To find which of 11 crystals of space group P-3m1 reaches a volume per atom of 25.0 Å³ within 0.7 Å³, the candidates are calculated one by one with PET-OMAD-S in UPET. The following table gives the known mean atomic mass of every candidate.

\begin{tabular}{lr}
\hline
candidate & mean atomic mass (u) \\
\hline
ZrTi2Os3 & 126 \\
Cs2PtGe2 & 121 \\
GaIn2Te3 & 114 \\
In3Cu2 & 94 \\
Sr2MgH6 & 23 \\
SrGa2H2 & 46 \\
Ba2ZrTiS6 & 61 \\
Cd3Te2Se & 112 \\
Ba3CaNb2O9 & 52 \\
Ba2ZrTiSe6 & 89 \\
Ba2ZrTiTe6 & 118 \\
\hline
\end{tabular}

Within crystals of space group P-3m1, earlier results show that the volume per atom is mostly larger where the mean atomic mass is higher. This tendency guides the selection.

For Ba2ZrTiTe6, the first candidate, the volume per atom comes out as 31.4 Å³.

To bring the value down, the next candidate is In3Cu2, whose mean atomic mass is lower at 94 u. The result is 18.9 Å³.

From a straight line through the last two points, a mean atomic mass of about 106 u should meet the target. The nearest candidate left is Cd3Te2Se, at 112 u, giving 25.4 Å³.

The tolerance is satisfied, which identifies this crystal as the one the search was looking for.